The task: find the biaxial strain in the (0001) plane at which Ge (P6_3/mmc) has a density of 5.552 g/cm³, give or take 0.020 g/cm³. Each trial is a PET-OMAD-S calculation run in UPET 0.3.1. For this exercise, a calculation can be done at -4.5, -3, -1.5 and 0 %, but not in between or beyond these values.

The first run, at 0 %, gives 5.294 g/cm³. The current value is too low, and stretching a crystal usually lowers its density. Both together point to -3 % as the next setting. Running it gives 5.540 g/cm³. That is within the tolerance of the target, so no further runs are needed.